Which biaxial strain in the (11-20) plane gives Zn5CdSeS5 (P3m1) a mean nearest-neighbour distance of 2.3686 Å, to within 0.0020 Å? Runs with PBE+D3 in SIESTA settle the question. You can run the calculation only at -2, -1, 0, +1 and +2 %.

Run one uses 0 % and returns 2.3500 Å. So far the result is too low. We know that stretching a crystal usually moves its atoms apart. This tells us which side to search, and the next run uses +2 %, which gives 2.3693 Å. With this result the search is complete. Between the runs, the value would hit exactly 2.3686 Å near +1.93 %.